## Target volume per atom for GaInSbP (R3m): search over strain along [0001] under uniaxial stress

The strain along [0001] under uniaxial stress is sought at which GaInSbP (R3m) has a volume per atom of 27.22 Å³, to within 0.01 Å³. The volume per atom is calculated with PBE+D3(BJ) using CP2K 2026.2. Calculations are available only at the following settings: -2.4, -1.6, -0.8 and 0 %.

A first calculation at 0 % gives 27.51 Å³. It is known that stretching a crystal usually gives it more volume. As the value was too high, the search moved to -0.8 %, and the result was 27.42 Å³.

A linear estimate based on the last two runs points to about -2.58 %, and the nearest available setting, -2.4 %, yields 27.23 Å³. This lies within the tolerance of the target value, and the search ends here.

The table below lists all runs described above, in the order in which they were made.

| strain (%) | volume per atom (Å³) |
|---|---|
| 0 | 27.51 |
| -0.8 | 27.42 |
| -2.4 | 27.23 |